The target is a lattice parameter a of 4.237 Å for GaInSbAs (Pmm2), with a tolerance of 0.008 Å. The setting to be varied is the pressure. All runs use PBE in GPAW 26.7.0. Calculations are available only at the following settings: 0, 1.5, 3, 4.5 and 6 GPa.

The search starts at 0 GPa, which gives 4.359 Å.
The current value is too high. We recall that pressure usually shortens the lattice parameters. This points to 1.5 GPa as the next setting, and the calculation gives 4.313 Å.
Drawing a straight line through the last two points, we expect the target near 4.0 GPa. The run at 4.5 GPa, the nearest setting, gives 4.239 Å.
This is within the tolerance. No further run is needed.